This search asks which strain along [11-20] under uniaxial stress gives Ca3P2 (P-3m1) a minimum optical phonon frequency of 140.1 cm⁻¹, with a tolerance of 0.4 cm⁻¹. The answer comes from a series of calculations with PBEsol in VASP. Only -2, -1, 0, +1 and +2 % are available as settings for the runs, and any answer must be chosen from among them.

A first run at 0 % gives us 142.9 cm⁻¹. That lies above the target, and one run alone cannot tell us the direction. A second run at -2 % gives 138.7 cm⁻¹. A straight line through the last two runs reaches the target at about -1.3 %. The nearest setting available is -1 %, and it gives 140.3 cm⁻¹. That result is close enough to the target, 140.1 cm⁻¹, and the search ends after three runs.